## Tuning of the band gap of GaSe (R3m) by strain along [11-20] under uniaxial stress

Sought is the strain along [11-20] under uniaxial stress at which GaSe (R3m) has a band gap of 0.83 eV, within 0.01 eV. Calculations with optB88-vdW in SIESTA are used. Structures relaxed beforehand with HSE06+D3 were used. Runs are restricted to 0, +0.5, +1 and +1.5 %, and no other settings can be used.

A first run is made at +1 %, giving 0.86 eV. Too high. A second run at 0 % is needed to establish the direction and gives 0.94 eV.

A straight line through the last two runs reaches the target at about +1.38 %. The nearest available setting is +1.5 %, which gives 0.81 eV. No setting meets the target. The target of 0.83 eV lies between the results for the neighbouring settings +1 % and +1.5 %, but neither result is within the tolerance. The closest is +1.5 %, with 0.81 eV. A straight-line interpolation between the two reaches the target at about +1.30 %.